To find a crystal among 9 crystals of space group Cmcm that contain boron whose formation energy is −0.374 eV/atom, within 0.009 eV/atom, we run PBE calculations in the unnamed code for one candidate at a time. For each candidate, the mean atomic mass is known in advance, as listed here.

```json
[
  {"candidate": "FeB", "mean atomic mass (u)": 33.33},
  {"candidate": "CoNi2B3", "mean atomic mass (u)": 34.79},
  {"candidate": "Mo3B", "mean atomic mass (u)": 74.67},
  {"candidate": "CoB", "mean atomic mass (u)": 34.87},
  {"candidate": "GaWB", "mean atomic mass (u)": 88.12},
  {"candidate": "Fe2WB3", "mean atomic mass (u)": 54.66},
  {"candidate": "Fe2NiB3", "mean atomic mass (u)": 33.80},
  {"candidate": "Re3B", "mean atomic mass (u)": 142.36},
  {"candidate": "Fe2PtB3", "mean atomic mass (u)": 56.53}
]
```

For crystals of space group Cmcm that contain boron, a higher mean atomic mass mostly goes with a higher formation energy, as earlier results show. We use this to choose among the candidates. The first candidate is Mo3B, and its formation energy comes out as −0.190 eV/atom. Being above the target, this points to a lower mean atomic mass, so we try FeB at 33.33 u. It yields −0.379 eV/atom. The result agrees with −0.374 eV/atom within the tolerance, so this is the crystal that was sought.